**Search over biaxial strain in the (100) plane for a target density of CuAuSn2 (Imm2)**

The aim is to find the biaxial strain in the (100) plane at which CuAuSn2 (Imm2) has a density of 9.32 g/cm³, within 0.03 g/cm³. Each run is a PBE calculation in VASP. Calculations are limited to -3, -1.5, 0, +1.5 and +3 %.

A first calculation at 0 % yields 9.56 g/cm³. The current value is too high. Since stretching a crystal usually lowers its density, the next run uses +3 %, which gives 9.33 g/cm³. This matches the target within tolerance. Two runs in total.